Which of 11 crystals of space group P4/mmm that contain oxygen reaches a Young's modulus of 180 GPa within 4 GPa? We answer this by calculating each candidate in turn with MACE-MPA-0 in MACE.

The following table collects the volume per atom of the candidates, taken from earlier calculations.

| candidate | volume per atom (Å³) |
|---|---|
| ZrSnPb2O6 | 14.4 |
| CaTa3Pb2O9 | 13.4 |
| Sr2TaInO6 | 14.2 |
| BaSr2Ge3O9 | 11.8 |
| MgZrAl2O6 | 9.7 |
| Sr2SnPbO6 | 14.9 |
| SrTi2GeO6 | 12.1 |
| BaSrHfSnO6 | 14.4 |
| Ba3Hf2SnO9 | 14.8 |
| CaTiSO2 | 14.8 |
| Ba2TaAlO6 | 13.4 |

Earlier work on crystals of space group P4/mmm that contain oxygen shows the Young's modulus mostly falling as the volume per atom rises, so candidates with a larger volume per atom are expected to have a lower Young's modulus. For Ba2TaAlO6, the first candidate, we obtain a Young's modulus of 238 GPa. Since the value lies above the target, we choose a larger volume per atom and calculate Sr2SnPbO6 (14.9 Å³), which gives 179 GPa. This crystal is the one the search looks for, so it ends here.